Which pressure brings the product of resistivity and mean free path of Ti (fcc) to 4.97 ×10⁻¹⁶ Ω m² within 0.02 ×10⁻¹⁶ Ω m²? Runs with LDA in Elk answer this. The relaxed structures come from PBEsol. The available settings are 0, 4, 8 and 12 GPa. No other settings can be run.

We start at 12 GPa. The result is 4.70 ×10⁻¹⁶ Ω m². After a first run at the end of the range that came out too low, only one direction is left. 8 GPa gives 4.83 ×10⁻¹⁶ Ω m².

From the last two runs, a straight line hits the target at roughly 3.7 GPa. At 4 GPa, the closest setting, the result is 4.97 ×10⁻¹⁶ Ω m². That matches 4.97 ×10⁻¹⁶ Ω m² within the tolerance, and the search is done.